The question for this part of the work was at what pressure the lattice parameter a of NaBr (rock salt) comes to 5.5916 Å, within 0.0200 Å. We answered it with PBE calculations in Quantum ESPRESSO. Only the settings 0, 2, 4, 6 and 8 GPa were available for runs, and no values between them have been computed.

The search opened with a run at 4 GPa, which gave 5.7536 Å.

Since pressure usually shortens the lattice parameters, and the value found so far was too high, the search shifted to 8 GPa, where the result was 5.5824 Å.

Since this is within the tolerance, the search was complete.

By interpolation between the runs, exactly 5.5916 Å corresponds to a setting of about 7.79 GPa.